### Progress on a search of crystals of space group P4mm by Young's modulus

We are looking for a crystal among 8 crystals of space group P4mm whose Young's modulus is 284.59 GPa, to within 8.00 GPa. Each candidate is calculated with PET-OMat-S in UPET, one after the other.

For each candidate, the mean nearest-neighbour distance is known from previous calculations, as listed below.

```
candidate   mean nearest-neighbour distance (Å)
InCoCu2                                    2.56
Fe6Co6NiPt                                 2.45
NaLiCu2Se2                                 2.64
Ta3Nb4Ru7                                  2.72
TiNb5CN5                                   2.16
TiNb2Cu6Pt                                 2.61
YSc4InN6                                   2.23
FeNiPtMo                                   2.60
```

Among crystals of space group P4mm, a larger mean nearest-neighbour distance has mostly gone together with a lower Young's modulus in earlier results. That trend helps decide which candidate to try next.

For the first candidate, Fe6Co6NiPt, the result is 167.57 GPa. The result is below the target, which points to a crystal with a smaller mean nearest-neighbour distance. Next is TiNb5CN5 (2.16 Å), giving 277.24 GPa. This is within the tolerance, so this crystal is the one sought.